Finding the biaxial strain in the (001) plane that gives MgZnO2 (P-4m2) the wanted volume per atom

We're searching for the biaxial strain in the (001) plane that gives MgZnO2 (P-4m2) a volume per atom of 11.71 Å³, plus or minus 0.01 Å³, by running rigid-ion Morse in LAMMPS at several settings. The set of possible runs is limited to -3, -2, -1 and 0 %.

The first run, at 0 %, gives 11.88 Å³. The value so far is too high. We know that stretching a crystal usually gives it more volume, so the next setting should lie on the side that corrects this. That points to −2 %, which gives 11.77 Å³. A straight line through the last two results hits the target at roughly −3.1 %. The nearest setting to that is −3 %, which gives 11.70 Å³. So the result falls within the tolerance, and the search is finished after three runs.